Our task is to find, among 13 crystals that contain aluminium, a crystal whose Young's modulus is 269.68 GPa, within 9.00 GPa. Each candidate is calculated in turn with PET-OMat-S, using UPET.

Below is the mean nearest-neighbour distance of each candidate, taken from earlier calculations.

| candidate | mean nearest-neighbour distance (Å) |
|---|---|
| ThAl8Pd4 (I4/mmm) | 2.68 |
| MnAlCo2 (P4_2/mmc) | 2.45 |
| Ti2AlW2C3 (P3m1) | 2.22 |
| Al3InB2P6 (Cm) | 2.17 |
| MnCrAlSb (P2_1) | 2.56 |
| AlIn2As3 (P-3m1) | 2.77 |
| Al6InSb7 (R3m) | 2.71 |
| AlInAg2Se4 (Pm) | 2.49 |
| Al3Fe2Ni (P-3m1) | 2.46 |
| AlCo6W (P-6m2) | 2.49 |
| AlGa5As3P3 (Pmm2) | 2.43 |
| Al2Ga2Sb3As (Cm) | 2.59 |
| Ti4AlSiC2 (P-6m2) | 2.28 |

Among crystals that contain aluminium, a larger mean nearest-neighbour distance has mostly gone together with a lower Young's modulus in earlier results, and this guides our choice.

Starting with MnCrAlSb, we obtain 127.68 GPa. The result is below the target. We therefore try Ti4AlSiC2, with a smaller mean nearest-neighbour distance of 2.28 Å, and obtain 270.35 GPa. The search is finished, since this crystal comes close enough to 269.68 GPa. It took two runs.